At which shear strain between [001] and [110] does the Fermi velocity of LiZn (Fd-3m) reach 10.054 ×10⁵ m/s, within 0.006 ×10⁵ m/s? Calculations with PBEsol in the unnamed code answer this. Calculations are available only at 0, +1.8, +3.6 and +5.4 %.

The search starts at +3.6 %, which gives 10.098 ×10⁵ m/s. The value is too high. With one run the direction is unknown, so a second is made at +5.4 %, giving 10.051 ×10⁵ m/s. That is close enough to 10.054 ×10⁵ m/s. The search needed two runs in all. Interpolating between the runs gives about +5.29 % for exactly 10.054 ×10⁵ m/s.